Calculations at the EAM level in LAMMPS 22 Jul 2025 are used here to find at which strain along [100] under uniaxial stress the transverse strain of Fe2Co3Pt3 (P4mm) equals -0.54 %, within 0.05 %. At present, the calculations can be carried out at -1, -0.5, +0.5 and +1 % only.

The first run, at -1 %, gives 0.48 %. The value so far is too high. Because a crystal that is stretched in one direction usually shrinks across it, the next run uses -0.5 %, which gives 0.23 %. Following a linear estimate from the last two results, the target lies near +1.04 %, so the next run is at +1 %. It gives -0.52 %. With this result inside the tolerance, no further runs are needed.